Which of the crystals that contain zinc has the Debye temperature we are after?

Using MACE-MPA-0+D3(BJ) in MACE, we look for a crystal with a Debye temperature of 450.2 K, within 10.0 K, among 8 crystals that contain zinc. The candidates are calculated one by one.

From earlier calculations we already know the volume per atom of every candidate. Here they are:

| candidate | volume per atom (Å³) |
|---|---|
| Mg2Zn3O5 (Imm2) | 12.0 |
| Zn4Si3GeSb8 (P-4) | 27.5 |
| MgZn6O7 (C2/m) | 9.9 |
| La2ZnSiO6 (P4/mmm) | 11.3 |
| CsZnCl3 (cubic perovskite) | 24.9 |
| Zn3CdO4 (Amm2) | 13.8 |
| Zn2BrN (Pnma) | 18.1 |
| Zn2Sn2AsP3 (C2) | 23.2 |

For crystals that contain zinc, a larger volume per atom mostly goes with a lower Debye temperature, according to earlier results. This helps us decide which candidate to try.

For MgZn6O7, our first candidate, the calculation gives 537.5 K. That is too high, so the next candidate should have a larger volume per atom: Zn3CdO4, with 13.8 Å³. It gives 289.6 K. From a linear estimate based on the last two runs, the target should lie at a volume per atom near 11.3 Å³. The closest candidate left is La2ZnSiO6, with 11.3 Å³. Its result is 545.2 K. A linear estimate gives a volume per atom of about 12.2 Å³ for the target. The nearest remaining candidate is Mg2Zn3O5 (12.0 Å³), which gives 452.2 K. That meets the target of 450.2 K within the tolerance, so this is the crystal we wanted.